## Target phonon-limited hole mobility at 300 K for GaSb (zinc blende): scan of pressure

Calculations with PBEsol in Quantum ESPRESSO determine the pressure that brings the phonon-limited hole mobility at 300 K of GaSb (zinc blende) to 978 cm²/(V s) within 7 cm²/(V s). For the mobility, the bands were fitted to HSE06 in VASP, and the electron–phonon couplings come from a GGA in Quantum ESPRESSO. The available settings are limited to 0, 0.5, 1 and 2 GPa.

At 0 GPa: 933 cm²/(V s). 1 GPa is tried next, as the first run, made at the outermost setting, came out too low and left settings on one side only. Result: 1008 cm²/(V s).

A straight line through the last two results points to about 0.60 GPa. The nearest setting, 0.5 GPa, gives 978 cm²/(V s). The search is complete after three runs, as this result lies within tolerance.